The question here is at which biaxial strain in the (0001) plane the density of states near the Fermi level of MnRuAs (P-62m) reaches 0.530 states/eV per atom, within 0.005 states/eV per atom, and calculations with PBE in Quantum ESPRESSO 7.5 are used to answer it. The calculations, however, can be carried out only at the settings -3, -2, -1 and 0 %, and the answer must therefore be sought among these values.

We begin at 0 %, where the calculation gives 0.435 states/eV per atom. The search began at an end of the available settings, where the result proved too low. With every remaining option on the opposite side, the natural next step was -2 %, and it produced 0.491 states/eV per atom.

On a linear estimate based on the last two runs the target lies at roughly -3.4 %. Of the settings available, -3 % comes closest, and there the result is 0.532 states/eV per atom. That is close enough to 0.530 states/eV per atom, so no further run is needed.